Finding a set formation energy among crystals of four elements

Task: among 15 crystals of four elements, find one with a formation energy of -2.9257 eV/atom, within 0.1000 eV/atom. Method: SevenNet-0. Program: SevenNet 0.13.0. One candidate per run.

Each candidate's mean atomic mass is already available:

| candidate | mean atomic mass (u) |
|---|---|
| CoCuSbP (P3m1) | 68.80 |
| MgZnSi2O6 (I222) | 24.18 |
| Ti2GaFeCo2 (Cmcm) | 56.53 |
| Ti2Pb2P3F3 (Pmmm) | 66.00 |
| KHf2AlO6 (P4/mmm) | 51.91 |
| Ba2ScRuO6 (Fm-3m) | 51.67 |
| HfTiMoN3 (Imm2) | 60.72 |
| Zr2HfSiO8 (Pmm2) | 43.08 |
| TaNb2Al7Co2 (Cm) | 56.13 |
| ZrSnPb2O6 (R3m) | 72.03 |
| SrCaCo8Sn4 (I422) | 76.71 |
| TaNbCo3Ru3 (P-4m2) | 94.23 |
| Lu2AlGaO6 (Cm) | 54.26 |
| NaLaSn2O6 (I-42m) | 49.53 |
| Ba4MgCdSn2 (R-3m) | 115.43 |

The choice uses a trend seen before in crystals of four elements. Crystals of this kind with a higher mean atomic mass mostly have a higher formation energy.

Start with ZrSnPb2O6. The run gives -1.9635 eV/atom. This is too high. The next choice is Lu2AlGaO6, whose mean atomic mass is lower, at 54.26 u. It gives -2.9538 eV/atom. This crystal is the one sought. The search ends.